### A crystal with a set volume per atom among crystals of two elements

The task is to find a crystal with a volume per atom of 11.5 Å³, within 1.0 Å³, among 13 crystals of two elements. Calculations run one by one with PBE0 in VASP.

The table lists the mean atomic mass of all candidates, known beforehand.

```
candidate           mean atomic mass (u)
AlCl (rock salt)                   31.22
RbBr (zinc blende)                 82.69
GaP (zinc blende)                  50.35
NaF (rock salt)                    20.99
GaAs (zinc blende)                 72.32
GaN (wurtzite)                     41.87
BaTe (CsCl type)                  132.47
AlN (rock salt)                    20.49
SnO (CsCl type)                    67.35
GaGe (zinc blende)                 71.18
InPd (rock salt)                  110.62
SrO (rock salt)                    51.81
HgSe (zinc blende)                139.78
```

Known trend for crystals of two elements: mean atomic mass and volume per atom mostly rise together. The choice of candidates follows this.

First: BaTe. Result: 38.2 Å³.

That is too high. Next comes a crystal with a lower mean atomic mass: SrO, at 51.81 u. It gives 17.2 Å³.

Linear estimate: mean atomic mass about 29.92 u. Closest left: AlCl, at 31.22 u. Value: 28.8 Å³.

AlCl went the wrong way. So the mean atomic mass alone does not decide the result. The search continues. To bring the value down, the next candidate is AlN, with a lower mean atomic mass of 20.49 u. It gives 8.2 Å³.

Drawing a straight line through the last two results gives a mean atomic mass of about 22.21 u. NaF, at 20.99 u, is the nearest candidate left. Its result is 12.5 Å³.

This is the crystal the search was for. The search ends.